We search 8 crystals that contain carbon for one with an onset of strong absorption of 4.369 eV to within 0.050 eV, computing each candidate in turn with r2SCAN in VASP 6.6.1. Below, each candidate is given with its band gap from prior calculations.

| candidate | structure | band gap (eV) |
|---|---|---|
| AlGa7C6 | Pm | 0.71 |
| Al3GaC3 | Pm | 1.54 |
| ScInC3N6 | Cm | 1.85 |
| LuScC3N6 | Cm | 2.31 |
| CuTeCN | P6_3mc | 1.55 |
| ZnCN2 | R-3m | 2.51 |
| ZnCdC2N4 | P-3m1 | 2.67 |
| CuCNO | P6_3mc | 1.70 |

For crystals that contain carbon, a higher onset of strong absorption has mostly been found together with a larger band gap, and the selection relies on this.

We start with ScInC3N6, which gives 3.312 eV. Too low: the next candidate needs a larger band gap. ZnCdC2N4, at 2.67 eV, yields 4.403 eV. ZnCdC2N4 gives 4.403 eV, which meets the target of 4.369 eV. In total, two runs were needed.